We seek the biaxial strain in the (0001) plane at which RbKSn2O3 (R-3m) has a band gap of 0.93 eV, to within 0.01 eV, and determine it with PBEsol calculations in VASP 6.6.1. Calculations are available only at the following settings: -1, -0.5, 0, +0.5 and +1 %.

We begin at 0 % and obtain 0.91 eV.

That lies below the target, but from one point we cannot yet tell the direction. A second run at +0.5 % gives 0.93 eV. The target of 0.93 eV is thus met within the tolerance, and the search ends.